### Finding the share of In replaced by Al that gives GaIn4Sb3As2 (Cm) a chosen band gap

r2SCAN calculations in VASP 6.6.1 are used to find the share of In replaced by Al at which the band gap of GaIn4Sb3As2 (Cm) equals 0.736 eV to within 0.030 eV. Runs are available at 0, 50, 87.5 and 100 % and at no other settings.

At 0 %, the starting point, the calculation yields 0.000 eV. With the starting setting at the edge of what is available and its result below the target, the search can only proceed in one direction. It moves to 50 %, where the calculation returns 0.206 eV.

The last step went the right way but not far enough, so the next run is at 87.5 %, further on. It gives 0.740 eV. This is within the tolerance, so the search is complete. Interpolation between the runs puts the setting for 0.736 eV itself at about 87.2 %.

The table below lists every run described above, in the order in which it was made.

\begin{tabular}{lr}
\hline
share replaced (\%) & band gap (eV) \\
\hline
0 & 0.000 \\
50 & 0.206 \\
87.5 & 0.740 \\
\hline
\end{tabular}